Finding the strain along [100] under uniaxial stress that gives Mn3FeNiPd3 (Imm2) the wanted transverse strain

I want to know at which strain along [100] under uniaxial stress the transverse strain of Mn3FeNiPd3 (Imm2) comes to -0.915 %, within 0.100 %. To find out, I run PET-OMat-S calculations in UPET 0.3.1. The settings at which I am able to carry out runs are -3, -1.5, +1.5 and +3 %.

I start with a run at +1.5 % and obtain -0.443 %.

My result is too high at this point. Since a crystal that is stretched in one direction usually shrinks across it, the next setting should be +3 %. It gives -0.871 %.

That meets the tolerance, and the search is complete.